The aim is to find, among 11 crystals that contain mercury, one with a formation energy of −1.41 eV/atom to within 0.05 eV/atom. Each candidate is calculated in turn with PBEsol in Quantum ESPRESSO. Known values of the volume per atom, from earlier calculations, are as follows:

| candidate | structure | volume per atom (Å³) |
|---|---|---|
| HgTe | wurtzite | 34.80 |
| ZnHg2PbTe4 | R3m | 35.34 |
| MgHgO2 | P-4m2 | 14.47 |
| ZnHgSe2 | P-4m2 | 25.45 |
| Cd4HgTe3Se2 | R3m | 31.95 |
| AlHgSbSe | R3m | 28.82 |
| MgHgO2 | P3m1 | 14.37 |
| Ba2CdHgS4 | Pmn2_1 | 26.40 |
| Cu2HgSnS4 | I-42m | 20.89 |
| ZnHg4Se5 | R3m | 27.55 |
| HgPbSeS | R3m | 24.07 |

In earlier results for crystals that contain mercury, the volume per atom and the formation energy mostly rose together, with a larger volume per atom matching a higher formation energy. This informs which candidate comes next.

The calculation for Cu2HgSnS4, the first candidate, yields a formation energy of −0.34 eV/atom. The result exceeds the target. We move to a smaller volume per atom and take MgHgO2 (P3m1) (14.37 Å³), which yields −1.40 eV/atom. This is within the tolerance, so this crystal is the one sought.